## Searching crystals that contain yttrium for a wanted elastic constant C33

The task is to find, among 14 crystals that contain yttrium, a crystal with an elastic constant C33 of 246.07 GPa within 10.00 GPa. We calculate one candidate after another with SevenNet-0, using SevenNet 0.13.0. From earlier calculations, I already know the mean nearest-neighbour distance of every candidate:

| candidate | mean nearest-neighbour distance (Å) |
|---|---|
| YSc3InN5 (R3m) | 2.296 |
| Y2ScBiO6 (R3) | 2.195 |
| YGaPb (P-62m) | 2.979 |
| DyY2ClO4 (P4/mmm) | 2.363 |
| LuYO3 (R-3c) | 2.187 |
| Y3AlO6 (R3) | 2.058 |
| YbYAl2O6 (P-3m1) | 1.931 |
| YScGa2O6 (P-3m1) | 2.006 |
| Y2ScAlN4 (R-3m) | 2.278 |
| LaYO3 (P3m1) | 2.344 |
| LiY3Zn2Pd2 (R-3m) | 2.772 |
| LaYCr2O6 (P4/mmm) | 2.097 |
| YInO3 (R32) | 2.206 |
| YTlAgAuO4 (P-6m2) | 2.131 |

To choose the next candidate, I rely on earlier results for crystals that contain yttrium: those with a larger mean nearest-neighbour distance mostly have a lower elastic constant C33.

1. We begin the search with YTlAgAuO4. Its elastic constant C33 comes out as 214.46 GPa.
2. To raise the result, we look for a crystal with a smaller mean nearest-neighbour distance. YScGa2O6, at 2.006 Å, gives 232.15 GPa.
3. With the result below the target, we turn to a smaller mean nearest-neighbour distance. The candidate YbYAl2O6 has a mean nearest-neighbour distance of 1.931 Å and gives 248.77 GPa.

The search stops here, after three runs, because this crystal meets the target closely enough.